Search over pressure for a wanted lattice parameter a in Nb3WO8 (P2/m)

At which pressure does the lattice parameter a of Nb3WO8 (P2/m) reach 4.697 Å, within 0.010 Å? Answered by PBE calculations in VASP 6.6.1. The settings are limited to 0, 5, 10 and 20 GPa.

The first setting, 0 GPa, gives 4.983 Å. Value too high. Because pressure usually shortens the lattice parameters, the search moves to 5 GPa. Result: 4.953 Å. Moving further the same way, to 10 GPa: 4.923 Å. The last step helped but fell short, so 20 GPa is next, giving 4.700 Å. This is within tolerance, and the search ends after four runs.

The table lists each run in sequence.

| pressure (GPa) | a (Å) |
|---|---|
| 0 | 4.983 |
| 5 | 4.953 |
| 10 | 4.923 |
| 20 | 4.700 |